At which share of S replaced by O does the mean nearest-neighbour distance of Sn4Te2Se3S3 (Pm) come to 2.680 Å, within 0.020 Å? Calculations with r2SCAN+rVV10, performed in VASP, are used to answer this. Only the following settings can be evaluated: 0, 33.3, 66.7 and 100 %.

The starting point is 66.7 %. The result there is 2.412 Å. This is below the target. As a single run does not show in which direction to move, a second run is made at 33.3 %. It gives 2.571 Å.

Drawing a straight line through the two most recent results gives an estimate of about 10 %. At 0 %, the nearest setting available, the value is 2.690 Å. This is within the tolerance of the target, and the search ends.